This entry searches for the biaxial strain in the (111) plane at which AlRu (CsCl type) has a Fermi velocity of 5.636 ×10⁵ m/s, within 0.007 ×10⁵ m/s. All runs use PBEsol in VASP 6.6.1. Runs are available only at -0.5, 0, +0.5 and +1 %.

The search starts at +0.5 %. The result is 5.549 ×10⁵ m/s.

Too low. A second run at −0.5 % shows which way to go. It gives 5.636 ×10⁵ m/s.

This meets the target of 5.636 ×10⁵ m/s. No further runs.